Out of 9 crystals that contain zinc, we want the one with a band gap of 1.338 eV within 0.100 eV. The band gap comes from PBEsol+D3(BJ) calculations in GPAW, done candidate by candidate. The atomic positions and cell shapes used here were obtained earlier with PBEsol.

The table below lists the mean atomic mass of each candidate, which is already known.

```
candidate	structure	mean atomic mass (u)
Mg5ZnO6	P31m	23.6
Mg3Zn2CdSe3S3	P31m	54.1
Zn4SeS3	P-43m	54.6
ZnBeCdTe3	P3m1	94.9
ZnHg3Te4	P-43m	147.2
Zn8Se3S5	P3m1	57.5
Mg3ZnF8	Immm	24.2
ZnHgSeS	P3m1	94.3
ZnTe	wurtzite	96.5
```

To pick candidates we lean on earlier results for crystals that contain zinc: those with a higher mean atomic mass mostly have a smaller band gap.

We begin with ZnHgSeS and obtain 0.000 eV. Since we fell short, we look for a lower mean atomic mass. Zn8Se3S5, at 57.5 u, gives 1.376 eV. That is close enough to 1.338 eV, and this crystal is the one we were after.